Share of Ga replaced by In as a handle on the volume per atom of AlGaAsP (R3m)

Here's a search for the share of Ga replaced by In at which AlGaAsP (R3m) has a volume per atom of 24.1 Å³ (tolerance 0.1 Å³). All runs are PBEsol, done in VASP 6.6.1. Keep in mind that runs are only possible at 0, 33.3, 66.7 and 100 %, so the answer has to be one of those settings.

The first run, at 0 %, gives 21.5 Å³.

Since the first run used an extreme setting and its value was too low, the search can only move one way from there. The next run, with 66.7 %, gave 23.2 Å³.

The value moved towards the target without reaching it, so 100 %, further along, is next. It comes out at 24.1 Å³.

That's within the tolerance, so the search is done.